Target: mean nearest-neighbour distance of Ni2PdPtGe4 (Pm) equal to 2.3914 Å ± 0.0010 Å, varying the biaxial strain in the (001) plane. Method: PBEsol, run in VASP 6.6.1. The set of permitted settings is restricted to -1, 0, +1 and +2 %.

The first run, at 0 %, gives 2.3937 Å.

Present result: too high. Relevant relation: stretching a crystal usually moves its atoms apart. Next setting: -1 %. Result at -1 %: 2.3873 Å.

No available setting meets the tolerance. The target 2.3914 Å lies between the results for -1 % and 0 %, which are neighbouring settings, but neither result is close enough. The closer of the two is 0 %, with 2.3937 Å. Linear interpolation between the two results reaches the target at about -0.4 %.